Question: at which share of Zr replaced by Ta does the transverse speed of sound of ZrC (rock salt) reach 4.71 km/s, within 0.04 km/s? Calculations with PBEsol in VASP answer it. Runs are available only at 0, 25, 50 and 75 %.

The first run is at 0 %. It gives 5.03 km/s. The first run used the setting at the end of the range, and its value was too high. Only settings on one side remain. The next run uses 25 % and gives 4.73 km/s. This meets the target of 4.71 km/s. No further runs.